This section asks which biaxial strain in the (0001) plane gives Li2TaAsO6 (R3) a band gap of 2.75 eV, within 0.01 eV. Each run is a PBE calculation in VASP 6.6.1. The choice is restricted to the settings -1.2, 0, +1.2 and +2.4 %, since runs are possible at these values only.

At 0 %, the starting point, the result is 2.69 eV. That falls short of the target, but with one point we cannot say which way to move. A run at -1.2 % gives 2.74 eV. That is within the tolerance, so the search stops here.